Lattice parameter a of Fe2PdPt (Cmmm) as a function of pressure

The question addressed here is at which pressure the lattice parameter a of Fe2PdPt (Cmmm) comes to 5.341 Å, allowing a deviation of 0.002 Å. Calculations with EAM, run in LAMMPS, are used to answer it. Runs can be carried out at 0, 2, 4, 6 and 8 GPa and at no other settings.

At 6 GPa, the starting point, the calculation yields 5.323 Å.
The result up to here was too low. Given that pressure usually shortens the lattice parameters, the appropriate next setting was 4 GPa, and it gave 5.331 Å.
Drawing a straight line through the two most recent results puts the target at about 1.5 GPa. The closest setting that can be used is 2 GPa, which gives 5.342 Å.
This meets the target of 5.341 Å within the tolerance, and the search stopped after three runs in total.